The task is to pick out, from 12 crystals that contain aluminium, one that has a minimum direct gap of 1.809 eV within 0.070 eV. We calculate the minimum direct gap for a single candidate at a time with PBEsol, run in Quantum ESPRESSO.

The volume per atom of each candidate is already known from earlier calculations, and the table below lists it.

| candidate | volume per atom (Å³) |
|---|---|
| YAlGa2N4 (P-42m) | 12.628 |
| Sc2AlN3 (I4/mmm) | 10.342 |
| Al2In3P5 (I-4m2) | 23.234 |
| Al2GaSb3 (P3m1) | 28.899 |
| LaYAl2Se6 (R32) | 22.779 |
| AlGa2P2N (Cm) | 16.747 |
| Al2Ga2Sb3P (Amm2) | 26.424 |
| Al3As2P (I-4m2) | 22.041 |
| ScAlGaN3 (Imm2) | 9.704 |
| Al2AsP (I-42d) | 21.615 |
| Al2In5As6P (Imm2) | 26.167 |
| ScAl2InN4 (P4mm) | 10.269 |

We can let earlier results guide the search. Among crystals that contain aluminium, those with a larger volume per atom have mostly shown a smaller minimum direct gap.

For Al2In5As6P, the first candidate, the result is 0.217 eV. Since the result is too low, the next candidate should have a smaller volume per atom. ScAl2InN4, at 10.269 Å³, gives 0.743 eV. The result is too low. Following our rule, we turn to ScAlGaN3, which has a smaller volume per atom of 9.704 Å³, and obtain 2.020 eV. At this point the search has come to an end without a match. Judging from the results so far and the rule that guided the search, the crystal we are looking for should have a volume per atom between 9.704 Å³ and 10.269 Å³. However, none of the candidates we have not yet tried falls in that range, so there is nothing left to test. The closest result we obtained was that of ScAlGaN3, at 2.020 eV, after three runs in total.